We wish to identify which of 15 crystals that contain carbon comes within 0.06 mₑ of an effective electron mass of 0.54 mₑ. Each candidate is calculated separately in VASP with rev-vdW-DF2. The following table gives the band gap for every candidate. These values were obtained in earlier calculations.

<table>
<tr><th>candidate</th><th>structure</th><th>band gap (eV)</th></tr>
<tr><td>AlBCO</td><td>P3m1</td><td>1.287</td></tr>
<tr><td>Au2C2SN2O</td><td>Pm</td><td>1.624</td></tr>
<tr><td>MgCN2</td><td>R-3m</td><td>3.674</td></tr>
<tr><td>Ag2C2SN2O</td><td>Pm</td><td>1.992</td></tr>
<tr><td>CuC2N3</td><td>Cmcm</td><td>2.129</td></tr>
<tr><td>Si3C5</td><td>Cm</td><td>0.323</td></tr>
<tr><td>Li2C2SN2O</td><td>Pm</td><td>4.038</td></tr>
<tr><td>AuC2N3</td><td>Cmcm</td><td>2.122</td></tr>
<tr><td>Cu2C2SN2O</td><td>Pm</td><td>1.900</td></tr>
<tr><td>BaPbC2S2N2Cl2</td><td>Pm</td><td>2.815</td></tr>
<tr><td>PbC2O4</td><td>P-1</td><td>2.685</td></tr>
<tr><td>SiH5CBrN2Cl2</td><td>Pmm2</td><td>1.267</td></tr>
<tr><td>ZnGeCS</td><td>Pmm2</td><td>0.344</td></tr>
<tr><td>ZrPbCO</td><td>P3m1</td><td>0.293</td></tr>
<tr><td>MgGeCS</td><td>Pmm2</td><td>0.485</td></tr>
</table>

To choose among the candidates, we can draw on earlier results for crystals that contain carbon. In these, crystals with a larger band gap mostly have a larger effective electron mass.

Our starting candidate is Ag2C2SN2O, whose effective electron mass is found to be 0.76 mₑ.

The result exceeds the target. Following the rule of thumb, we move to a smaller band gap and calculate Au2C2SN2O, whose band gap is 1.624 eV. The result is 0.89 mₑ.

Contrary to the rule of thumb, Au2C2SN2O moves the result away from the target. We should keep in mind that other factors besides the band gap play a part. We are above the target, so we look for a smaller band gap. The choice falls on MgGeCS, with 0.485 eV, which gives 0.38 mₑ.

The last two results define a straight line, which reaches the target at a band gap of approximately 0.842 eV. The remaining candidate nearest to this is SiH5CBrN2Cl2, with 1.267 eV, and it gives 0.31 mₑ.

The value for SiH5CBrN2Cl2 lies further from the target than before, so the band gap cannot be the only consideration. We nevertheless continue with the search. We are below the target, so we look for a larger band gap. The choice falls on AlBCO, with 1.287 eV, which gives 0.51 mₑ.

This crystal therefore meets the target of 0.54 mₑ, and the search is complete. It took five runs.